The question is which of 12 crystals that contain copper has a c-axis Drude plasma energy of 5.65 eV, within 0.20 eV. The c-axis Drude plasma energy is calculated with PBEsol in Quantum ESPRESSO, one candidate after the other.

The table lists the Fermi velocity of each candidate from earlier calculations.

| candidate | structure | mean Fermi velocity (×10⁵ m/s) |
|---|---|---|
| GaNiCu | P3m1 | 4.79 |
| CuPt | WC type | 7.25 |
| CuMo | P4/mmm | 5.80 |
| AlCuIrRu | P3m1 | 3.77 |
| CuPd2Sb | P3m1 | 5.21 |
| NbCo2Cu | P4/mmm | 1.72 |
| CuAg2 | I4/mmm | 10.58 |
| AlCuPt | P3m1 | 6.84 |
| BaNiCu2 | R3m | 4.71 |
| AlCuRu2 | I-4m2 | 2.62 |
| CuRh2 | I4/mmm | 3.25 |
| TiAlCu2 | P4mm | 3.63 |

Among crystals that contain copper, a higher Fermi velocity mostly goes with a higher c-axis Drude plasma energy. Earlier results show this, and the search uses it.

1. Candidate 1 is CuPd2Sb, with a result of 4.27 eV.
2. This is too low. So a crystal with a higher Fermi velocity is next: AlCuPt, with 6.84 ×10⁵ m/s. It gives 7.72 eV.
3. By a straight line through the last two points, the target lies at a Fermi velocity near 5.86 ×10⁵ m/s. We pick CuMo, with 5.80 ×10⁵ m/s. It gives 4.68 eV.

The search ends without a match. Based on the results so far and the search rule, the wanted crystal should have a Fermi velocity between 5.80 ×10⁵ m/s and 6.84 ×10⁵ m/s. No untried candidate has a Fermi velocity in that range. The closest result was for CuMo, with 4.68 eV.